From 11 crystals of the CsCl type, a crystal is to be identified whose degree of spin polarisation near the Fermi level is 74 %, within 2 %. The degree of spin polarisation near the Fermi level is obtained one candidate at a time from r2SCAN calculations in the unnamed code.

The values of mean nearest-neighbour distance from earlier calculations are collected in the following table.

```
candidate  mean nearest-neighbour distance (Å)
CoNi                                     2.423
FePt                                     2.642
MnCo                                     2.461
MnPt                                     2.694
CoCu                                     2.437
MnZn                                     2.636
MnHg                                     2.884
VCo                                      2.502
MnPd                                     2.693
GdCd                                     3.255
TiCu                                     2.653
```

Among crystals of the CsCl type, the degree of spin polarisation near the Fermi level has in earlier results mostly fallen as the mean nearest-neighbour distance rises, and the search is guided accordingly.

Starting with MnZn, the calculated degree of spin polarisation near the Fermi level is 41 %. As the value falls short of the target, the next candidate should have a smaller mean nearest-neighbour distance. This is CoNi, at 2.423 Å, which gives 74 %. The result matches the target of 74 % within the tolerance, so this crystal is the one looked for, found after two runs.